### Pressure as a handle on the lattice parameter b of YGa2InN4 (Pmmm)

What we want is the pressure at which YGa2InN4 (Pmmm) has a lattice parameter b of 4.603 Å, give or take 0.005 Å. To find it, we run PET-MAD-S 1.6 calculations in UPET. The runs available to us cover 0, 5, 10 and 15 GPa, and nothing in between.

We start at 5 GPa and get 4.565 Å.

Here is the reasoning. The value is too low, and pressure usually shortens the lattice parameters. Following that, we pick 0 GPa and get 4.606 Å.

Close enough to 4.603 Å, and the search ends after two runs.

If we interpolate between the runs, we'd hit exactly 4.603 Å at roughly 0.37 GPa.